### A screen of crystals that contain calcium for a chosen band gap

Among 11 crystals that contain calcium, we look for a band gap of 1.549 eV, give or take 0.090 eV. The candidates are calculated one after another using WC in GPAW.

Earlier work has given us the formation energy for all candidates, shown in the following table.

```
candidate	structure	formation energy (eV/atom)
CaSnO3	cubic perovskite	-2.170
Ca2C	antifluorite	0.287
BaCaCoWO6	F-43m	-2.311
CaZrS3	R32	-1.769
SrCa2PN	P4/mmm	-1.003
Ca2MgS3	P-3m1	-1.973
Ca2MgSe3	P-3m1	-1.785
SrCa2SbN	P4/mmm	-1.094
CaCl2	rutile	-2.455
CaTiO3	cubic perovskite	-3.167
Ca2MgTe3	P-3m1	-1.377
```

Earlier results give us a hint for crystals that contain calcium. Those whose formation energy is higher mostly have a band gap that is smaller, so we pick candidates with that in mind.

For CaCl2, the first candidate, we obtain 5.268 eV.

With the result above the target, the next choice is SrCa2PN, which has a higher formation energy of −1.003 eV/atom. Its result is 0.341 eV.

The last two results, joined by a straight line, call for a formation energy of about −1.359 eV/atom. We take Ca2MgTe3, the nearest remaining match at −1.377 eV/atom, and get 1.520 eV.

That matches the target of 1.549 eV, so this is the crystal we were looking for, found after three runs.